For Ce2ZrCoO6 (Fm-3m), we search for the pressure that gives a volume per atom of 11.82 Å³, within 0.04 Å³. Each run uses PBE in the unnamed plane-wave code. We pick the answer from 0, 3, 6, 9 and 12 GPa, because those are the only settings we can run.

Starting at 0 GPa, we obtain 12.59 Å³.

The current value is too high. Physics tells us that pressure lowers the volume per atom. On that basis we pick 6 GPa next and get 12.17 Å³.

A straight line through the last two points meets the target at roughly 11.0 GPa. At 12 GPa, the nearest setting, we get 11.81 Å³.

This meets the target of 11.82 Å³ within the tolerance, which ends the search after three runs.